Finding a target density among crystals of space group R3 that contain silicon

I looked among 12 crystals of space group R3 that contain silicon for a density of 8.1 g/cm³, within 0.1 g/cm³. The density was calculated for one candidate after another, with PET-OMat-S in UPET.

For all candidates, the mean atomic mass was known beforehand. It is listed here.

\begin{tabular}{lr}
\hline
candidate & mean atomic mass (u) \\
\hline
Mn3FeSi4 & 41.62 \\
Ni3PtSi4 & 60.44 \\
Co3RuSi3Ge & 54.34 \\
Fe4Si3Sn & 53.29 \\
Co3NiSi4 & 43.48 \\
Ti4Si3Ge & 43.54 \\
Co3RuSi4 & 48.78 \\
Fe4Si3Pb & 64.35 \\
FeCo3Si3Ge & 48.69 \\
V3NiSi4 & 40.48 \\
CrCo3Si4 & 42.64 \\
Si11Ge & 31.80 \\
\hline
\end{tabular}

For crystals of space group R3 that contain silicon, earlier results indicate that a higher mean atomic mass mostly goes with a higher density, and I chose the candidates with this in mind. My first calculation was for Fe4Si3Sn. The result is 7.1 g/cm³. The result lies below the target, so the next candidate was Ni3PtSi4, with a higher mean atomic mass of 60.44 u. Its result is 8.1 g/cm³. This crystal is the one I was looking for.